At what biaxial strain in the (0001) plane does SiGe (wurtzite) have a volume per atom of 21.41 Å³, within 0.10 Å³? SCAN runs in VASP 6.6.1 are used to find out. At 0, +1.5, +3 and +4.5 % a run is possible, and at no other setting.

At 0 %, the first result is 21.09 Å³. So far the result is too low, and stretching a crystal usually gives it more volume. That points to +3 %, which gives 22.23 Å³.

The last two results, joined by a straight line, point to about +0.8 %. At +1.5 %, the closest setting, the value is 21.65 Å³. With 0 % and +1.5 % adjacent and the target of 21.41 Å³ between their results, the search can go no further. Each misses the tolerance. The closer one is +1.5 %, giving 21.65 Å³. A line through both results meets the target at about +0.9 %.

Listed here in chronological order are all the runs just described.

| strain (%) | volume per atom (Å³) |
|---|---|
| 0 | 21.09 |
| 3 | 22.23 |
| 1.5 | 21.65 |